## Searching among crystals with the rock-salt structure for a crystal with a chosen shear modulus

This search looks among 14 crystals with the rock-salt structure for a shear modulus of 20.14 GPa within 1.00 GPa. Each candidate is calculated in turn with MACE-MPA-0 in MACE.

From earlier calculations, volume per atom is already known for each candidate:

```
candidate  volume per atom (Å³)
NdS                      23.809
YS                       21.253
TiAs                     16.933
YBi                      31.999
PbO                      18.330
HgS                      21.869
CeS                      23.114
NdSe                     26.707
AlP                      16.244
NaCl                     23.315
AlTe                     25.384
NdTe                     32.121
GeSe                     22.690
NaF                      13.320
```

Guiding the choice is a rule from earlier results for crystals with the rock-salt structure: as volume per atom rises, shear modulus mostly falls.

A first calculation on TiAs yields 71.67 GPa.

Since the result is above the target, YBi is chosen next for its larger volume per atom of 31.999 Å³. Its result is 30.46 GPa.

Too high. Next is NdTe, whose volume per atom of 32.121 Å³ is larger, with a result of 19.23 GPa.

Being within the tolerance, this crystal concludes the search.